Selection by effective hole mass from crystals of two elements

The task in this entry is to find, among 11 crystals of two elements, one whose effective hole mass is 0.44 mₑ within 0.05 mₑ. Each candidate is calculated separately with vdW-DF-cx in SIESTA. Earlier calculations give the following values of band gap for the candidates.

```
candidate  structure  band gap (eV)
Se2C            Pnma          2.197
TiO2            Pbcn          2.644
MgTe       rock salt          0.557
SrO2          I4/mmm          2.781
SrS        rock salt          2.447
Li3P        P6_3/mmc          0.747
BaO           P4/nmm          3.334
BN          wurtzite          5.234
MgSe       rock salt          2.051
PbS        rock salt          0.434
Ga3Ru       P4_2/mnm          0.357
```

For crystals of two elements, earlier results show that a larger effective hole mass mostly comes with a larger band gap. This guides my choice among the candidates. A first calculation, for TiO2, gives an effective hole mass of 1.09 mₑ. Since the result lies above the target, I choose a candidate with a smaller band gap. It is Li3P (0.747 eV), and the result is 0.66 mₑ. Too high. I therefore pick Ga3Ru, whose band gap is smaller at 0.357 eV, and obtain 0.28 mₑ. The linear estimate through the last two points is a band gap of 0.521 eV. The nearest candidate still open is MgTe, with 0.557 eV. The result is 0.30 mₑ. The search ends without a match. From the results so far and the rule that guided the search, the wanted crystal should have a band gap between 0.557 eV and 0.747 eV, but none of the untried candidates falls in that range. The closest result was that of MgTe, at 0.30 mₑ.